This page follows a search among 10 crystals that contain scandium for a minimum direct gap of 1.309 eV, within 0.040 eV. Each candidate gets its own LAK calculation in VASP. A relaxation with rev-vdW-DF2 provides the crystal structures for these calculations. The table lists the mean atomic mass of each candidate, which is already known.

| candidate | structure | mean atomic mass (u) |
|---|---|---|
| ScInPI | P4mm | 79 |
| Sc2Ge2Te5 | P-3m1 | 97 |
| Sc2Ge2S5 | P-3m1 | 44 |
| Sc2Ge2Se5 | P-3m1 | 70 |
| ScBN2 | Pmm2 | 21 |
| Sc2Ge2O5 | P-3m1 | 35 |
| ScHO2 | Cmc2_1 | 19 |
| ScGe2SbTe5 | P3m1 | 106 |
| Sc4GeTe7 | P-3m1 | 95 |
| ScSnSbTe4 | R3m | 114 |

The choice of candidates follows earlier results for crystals that contain scandium, in which those with a higher mean atomic mass mostly show a smaller minimum direct gap.

We begin with ScHO2 and obtain a minimum direct gap of 5.066 eV. Since the value is too high, we try ScSnSbTe4, which has a higher mean atomic mass (114 u). It gives 0.368 eV. From the last two points, a straight line gave about 95 u for the mean atomic mass at the target. Sc4GeTe7, with 95 u, was nearest among those left and gave 1.147 eV. Since the value is too low, we try ScInPI, which has a lower mean atomic mass (79 u). It gives 0.183 eV. For ScInPI, the value goes the wrong way, which shows that the mean atomic mass is not all that counts. We need a higher result, so we take Sc2Ge2O5, with a lower mean atomic mass of 35 u. The calculation gives 1.286 eV. The search therefore ends with this crystal as the one we are looking for.